**Sifting through films that contain arsenic for a given work function**

The search here runs through 12 films that contain arsenic, looking for a work function of 4.9 eV within 0.1 eV. Each candidate is calculated in turn with PBE, using Quantum ESPRESSO. The table below lists the mean nearest-neighbour distance of each candidate, taken from earlier calculations.

| candidate | crystal structure | film | mean nearest-neighbour distance (Å) |
|---|---|---|---|
| WAs(10-10) | wurtzite | 10.5 Å | 2.5384 |
| BaCoNiAs2(100) | I-4m2 | 4.0 Å | 2.4588 |
| CoNiAs2(11-20) | P-3m1 | 5.4 Å | 2.3071 |
| CaNi2As2(100) | I4/mmm | 8.2 Å | 2.4493 |
| CoAs(001) | Pnma | 11.7 Å | 2.3206 |
| HfVAs(001) | – | 7 Å, As at the surface | 2.6427 |
| MnNiAs(110) | half-Heusler | 10.0 Å | 2.4012 |
| MnCoAs2(100) | Pmn2_1 | 6.9 Å | 2.3346 |
| Mo5AsP4(10-10) | – | 14 Å, As at the surface | 2.4204 |
| CoPdAs(010) | Pnma | 7.4 Å | 2.3809 |
| BaCuRuAs2(100) | I-4m2 | 6.2 Å | 2.5581 |
| Nb3Mn3Bi2As4(10-10) | – | 9 Å, Bi at the surface | 2.5622 |

Among films that contain arsenic, a larger mean nearest-neighbour distance has mostly gone together with a smaller work function in earlier results, and that pattern guides the search.

Starting with Nb3Mn3Bi2As4(10-10), the calculation gives 4.4 eV. Below the target, then. Next in line is BaCoNiAs2(100), chosen for its smaller mean nearest-neighbour distance of 2.4588 Å, and it gives 4.2 eV. The result for BaCoNiAs2(100) moved away from the target, against the rule of thumb, so mean nearest-neighbour distance is not all that counts. The search goes on. Since the value is below the target, CoAs(001) follows, its mean nearest-neighbour distance of 2.3206 Å being smaller. It returns 4.8 eV. That meets the target: CoAs(001) gives 4.8 eV, after three runs in all.